**The minimum direct gap of GaTe (single layer) as a function of biaxial strain in its plane, and where it hits the target**

Target: a minimum direct gap of 1.403 eV for GaTe (single layer), with a tolerance of 0.020 eV. The setting to vary is the biaxial strain in its plane, and the calculations use PBE in GPAW. The settings available for the runs are -0.75, 0, +0.75 and +1.5 %, and no others.

Run one is at 0 %. It gives 1.694 eV. Too high so far. To learn which way to move, we add a run at −0.75 %, which gives 1.854 eV. From the last two runs, a linear estimate points to +1.36 %. Rounding to the nearest available setting, we run at +1.5 % and obtain 1.403 eV. This meets the target of 1.403 eV within the tolerance. The search is complete.